The task is to find the biaxial strain in the (001) plane that gives BaTiO3 (P4mm) a mean nearest-neighbour distance of 2.115 Å, to within 0.003 Å. The runs use PBEsol in VASP. Calculations are available only at the following settings: -2, -1, 0, +1 and +2 %.

We start at 0 % and obtain 2.089 Å. The value so far is too low. Since stretching a crystal usually moves its atoms apart, the next run moves to +1 %, which gives 2.101 Å. The linear estimate from the last two runs is about +2.2 %. We take +2 %, the nearest setting available, and obtain 2.115 Å. The result is close enough to the target of 2.115 Å, and the search stops here.